This search seeks the thickness of a film with (11-20) faces at which the mean nearest-neighbour distance of ZnTe (P6_422) equals 2.5977 Å within 0.0008 Å, computed with PBEsol in the unnamed code. The accessible settings are restricted to 5, 7.1, 9.2 and 11.4 Å.

The run at 7.1 Å returns 2.5960 Å. Since the result is too low and a single run fixes no direction, 11.4 Å is tried next and gives 2.6026 Å. Bracketed by 7.1 Å and 11.4 Å, the target calls for a run at 9.2 Å, which yields 2.5980 Å. The result lies within tolerance, so the search stops after three runs.